Calculations with PBEsol in Quantum ESPRESSO 7.5 were run on one candidate at a time to find which of 12 films with (001) faces that contain titanium had a work function of 4.155 eV, within 0.060 eV.

For each candidate, mean nearest-neighbour distance was available from earlier calculations and is shown here.

| candidate | crystal structure | film | mean nearest-neighbour distance (Å) |
|---|---|---|---|
| Ti(001) | fcc | 12.3 Å | 2.7929 |
| Zr2Ti3N5(001) | C2/m | 19.5 Å | 2.0867 |
| TiSi2(001) | Fddd | 8.5 Å | 2.4986 |
| Ti3Nb2C5(001) | – | 11 Å, Nb at the surface | 2.0804 |
| TiPdSi2(001) | P2_1/m | 13.7 Å | 2.4235 |
| HfTi2V2N5(001) | Immm | 22.4 Å | 2.0475 |
| TiGe2(001) | Fddd | 13.1 Å | 2.6046 |
| HfTi2N3(001) | Immm | 18.3 Å | 2.1069 |
| TiCu(001) | P4/nmm | 5.8 Å | 2.5498 |
| TiAu4(001) | I4/m | 5.9 Å | 2.7798 |
| Ti3Sn(001) | Cmcm | 9.4 Å | 2.7529 |
| TiB(001) | Pnma | 4.5 Å | 1.9588 |

Earlier results for films with (001) faces that contain titanium showed that those with a larger mean nearest-neighbour distance mostly had a larger work function. This guided the choice of candidates.

The first candidate was TiSi2(001), with a work function of 3.777 eV.

Since the last result fell short of the target, TiGe2(001) was tried next, as its mean nearest-neighbour distance of 2.6046 Å was larger. It gave 4.135 eV.

This crystal met the tolerance, and the search ended with it. In total, two runs were made.